The search concerns 13 crystals that contain tellurium. The aim is to find one with an effective hole mass of 0.37 mₑ ± 0.02 mₑ, calculating the candidates one at a time with GLLB-SC in GPAW 26.7.0. The geometries come from an earlier relaxation with PBEsol.

For each candidate, the band gap is already available from previous calculations.

```
candidate     structure  band gap (eV)
Cs2TeCl6          Fm-3m          4.114
Zn2Cd2Te2SeS       Amm2          1.227
MgCd3Te2Se2        P3m1          1.071
Cd3PbTe2Se2          Cm          1.568
Be4Te3Se          P-43m          3.066
Mg2Zn2Te3Se          Pm          1.636
Mg3ZnCd2Te6          Cm          2.385
Zn3CdHgTe5           Cm          1.209
Be2Cd4Te5Se        Pmm2          1.858
ZnCdSiTe4          Aem2          2.379
Ge4Te3S              Pm          0.440
Mg2TeSe              Cm          4.111
Al2HgTe4            I-4          1.909
```

In earlier results for crystals that contain tellurium, the band gap and the effective hole mass mostly rise together: a larger band gap comes with a larger effective hole mass. The search uses this.

The first candidate is Ge4Te3S. Its effective hole mass comes out as 0.07 mₑ. The value lies below the target. Next comes MgCd3Te2Se2, which has a larger band gap, namely 1.071 eV, and gives 0.37 mₑ. The result matches the target of 0.37 mₑ within the tolerance. This crystal is the one looked for.